# Searching crystals of space group Cm for a crystal with a given effective electron mass

Which of 12 crystals of space group Cm has an effective electron mass of 0.44 mₑ, within 0.02 mₑ? We calculate the effective electron mass one candidate at a time with LDA in VASP. We relax the crystal structures with r2SCAN before these calculations. The table shows the band gap of every candidate, taken from earlier calculations.

| candidate | band gap (eV) |
|---|---|
| BeCd4Te3Se2 | 0.4 |
| CaCu2SnSe3S | 0.4 |
| NaLiY2Te4 | 0.7 |
| CaMg2ZnCd2S6 | 1.9 |
| Ba4Y2ScSbSe10 | 1.0 |
| AlGaIn4N6 | 0.6 |
| Zn3HgSe2S2 | 0.3 |
| CuCNO | 2.3 |
| NaLiY2Se4 | 1.3 |
| Cd6SeS5 | 0.7 |
| NaLiY2S4 | 1.6 |
| BaSrAs2O6 | 1.3 |

The search relies on earlier results for crystals of space group Cm, in which a larger band gap mostly comes with a larger effective electron mass.

First we calculate Cd6SeS5 and obtain 0.09 mₑ.

The last value lies below the target, so the next candidate needs a larger band gap. We choose NaLiY2Se4 (1.3 eV), which gives 0.44 mₑ.

With this result the crystal matches 0.44 mₑ, and the search stops after two runs.